**Selecting from crystals of space group P4/mmm that contain palladium by Young's modulus**

The question is which of 8 crystals of space group P4/mmm that contain palladium has a Young's modulus of 197 GPa within 6 GPa. To answer it, we calculate the Young's modulus with PET-OMat-S in UPET 0.3.1, taking the candidates one by one.

The following table summarises the formation energy for all candidates, as obtained in earlier calculations.

```
candidate	formation energy (eV/atom)
Hg2Pd	-0.14
Zr2ZnPd	-0.43
Fe5Co3Pd2	-0.04
MnNi5Pd6	-0.02
Ni9PdPt2	-0.04
CoPdSi4	-0.35
Mn2PdRh	-0.21
Mg6AuPd	-0.35
```

Our choice is guided by earlier results for crystals of space group P4/mmm that contain palladium, in which a higher formation energy mostly went along with a higher Young's modulus.

The search opens with Fe5Co3Pd2, whose calculated Young's modulus is 186 GPa. To raise the result, a candidate with a higher formation energy is selected: MnNi5Pd6 (-0.02 eV/atom), giving 194 GPa. That falls within the tolerance, so the search ends here with this crystal after two runs.